A target bulk modulus sought within crystals of two elements

Which of 12 crystals of two elements has a bulk modulus of 281 GPa, to within 10 GPa? Candidates are calculated one after another with PET-OMAD-S in UPET. The following table lists the volume per atom of the candidates, taken from previous calculations.

```
candidate  structure  volume per atom (Å³)
TlHg       CsCl type                 26.52
ScOs2       P6_3/mmc                 16.25
TeSe3          Im-3m                 23.87
MgBe3          P-6m2                 11.50
SiC7            P3m1                  6.74
MnFe          P4/mmm                 10.08
TaN        rock salt                 10.46
Re5As4          I4/m                 16.59
CaTe       rock salt                 31.13
CaAs3           C2/m                 22.24
TaGe       rock salt                 17.53
Si3N4          Fd-3m                  8.30
```

Earlier results for crystals of two elements show that those with a larger volume per atom mostly have a lower bulk modulus. This trend guides the choice of the next candidate.

The first candidate is SiC7, whose bulk modulus comes out as 331 GPa. Too high, so MnFe is tried next, with a larger volume per atom of 10.08 Å³. Its result is 280 GPa. The result is within the tolerance, and the search ends with this crystal.